For BN (Fmm2), the strain along [100] under uniaxial stress is sought at which the uniaxial stress equals 10.44 GPa to within 2.00 GPa. The calculations use LDA in CP2K 2026.2. Only the settings -2.4, -1.2, +1.2 and +2.4 % are available for runs.

At +2.4 %, the first calculation yields 19.40 GPa.

As more stretching needs more tensile stress, and the present result is too high, the setting +1.2 % lies on the appropriate side. Its run gives 9.95 GPa.

This agrees with the target of 10.44 GPa within the tolerance. The search stops.

An interpolation between the runs places the exact target of 10.44 GPa at about +1.26 %.